## Finding the strain along [010] under uniaxial stress that gives TiNbSi4 (F222) the wanted density

For TiNbSi4 (F222), I look for the strain along [010] under uniaxial stress that brings the density to 4.873 g/cm³, with a tolerance of 0.006 g/cm³. Each run is a MACE-MPA-0 calculation in MACE 0.3.16. The settings at which I am able to carry out runs are -3.6, -2.4, -1.2 and 0 %.

I start with a run at -2.4 % and obtain 4.912 g/cm³.

My result is too high at this point. Since stretching a crystal usually lowers its density, the next setting should be 0 %. It gives 4.832 g/cm³.

If I draw a straight line through the last two results, it meets the target near -1.2 %. I run the closest available setting, -1.2 %, and obtain 4.872 g/cm³.

The result is close enough to the target, so I end the search after three runs.